Let's find which pressure brings the Fermi velocity of MgZn (CsCl type) to 12.89 ×10⁵ m/s, within 0.01 ×10⁵ m/s. The calculations use PBEsol in Quantum ESPRESSO. We can only run the calculation at a fixed set of settings, namely 0, 2.5, 5 and 7.5 GPa.

Our first setting is 7.5 GPa, and it gives 12.65 ×10⁵ m/s. So the opening run was at the edge of the range, and it gave too low a value. There is no room to go further out, which means every remaining candidate is on one side. We take 5 GPa next and get 12.72 ×10⁵ m/s.

If we draw a straight line through the last two runs, it reaches the target at about -1.1 GPa. The nearest setting we can use is 0 GPa, and that gives 12.89 ×10⁵ m/s. This result is within the tolerance, which ends the search.